# Steering Mn3Cu3Sn2 (Amm2) towards a target maximum atomic spin moment through the share of Cu replaced by Au

Our target is a maximum atomic spin moment of 2.7 μB for Mn3Cu3Sn2 (Amm2), within 0.1 μB, and the setting to vary is the share of Cu replaced by Au. Each run is an AM05 calculation in VASP. The crystal structures had already been relaxed with PBE before these calculations were made. Only certain settings are open to the calculations here, namely 0, 33.3, 66.7 and 100 %.

We begin at 66.7 %, which yields 3.3 μB. The result lies above the target. To learn which way to move, we need a second point, so the next run is at 33.3 %. It comes out at 3.1 μB. The change was in the right direction, though too small. Pushing on to 0 % gives 2.8 μB. That is within the tolerance, so the search stops here.